# A search over the strain along [110] under uniaxial stress for a target uniaxial stress of LaAlO3 (cubic perovskite)

We seek the strain along [110] under uniaxial stress at which LaAlO3 (cubic perovskite) has a uniaxial stress of −5.858 GPa. A deviation of 1.000 GPa is accepted. The uniaxial stress is calculated with PBEsol, using GPAW 26.7.0. The choice of setting is limited. A run can be made at -3, -1.5, +1.5 and +3 % only.

At +3 %, the starting point, the value is 9.732 GPa. The current value is too high. We recall that more stretching needs more tensile stress. This points to −1.5 % as the next setting, and the calculation gives −5.517 GPa. That value falls within the tolerance, and the search stops here.